This search runs through 10 films that contain selenium one by one. It stops at an electron affinity of 4.4 eV, within 0.1 eV. All calculations use PW91 in SIESTA. All crystal structures come from an earlier relaxation with PBEsol.

Known values of the band gap, from earlier calculations, are as follows:

| candidate | crystal structure | film | band gap (eV) |
|---|---|---|---|
| PtTeSe(11-20) | P3m1 | 3.9 Å | 0.18 |
| Cd5SeS4(11-20) | R3m | 6.2 Å | 1.94 |
| Pb5Se4S(110) | I4/mmm | 6.1 Å | 1.33 |
| OsSe2(001) | Pa-3 | 5.9 Å | 0.21 |
| Sn2SeS3(110) | Imm2 | 5.2 Å | 1.05 |
| LiAsSe2(010) | Cc | 13.5 Å | 0.67 |
| MgSe(11-20) | wurtzite | 6.3 Å | 3.00 |
| Mg2Zn3Se2S3(11-20) | R3m | 7.9 Å | 2.91 |
| AlInSe3(11-20) | R3c | 10.0 Å | 0.88 |
| GaCuSe2(110) | I-42d | 7.9 Å | 1.27 |

Among films that contain selenium, a larger band gap mostly goes with a smaller electron affinity. Earlier results show this. The choice of candidate follows it.

1. The search starts with Cd5SeS4(11-20). The result is 3.8 eV.
2. Too low. Sn2SeS3(110), with a smaller band gap of 1.05 eV, comes next. It yields 4.5 eV.

This is the crystal that was looked for. The search took two runs.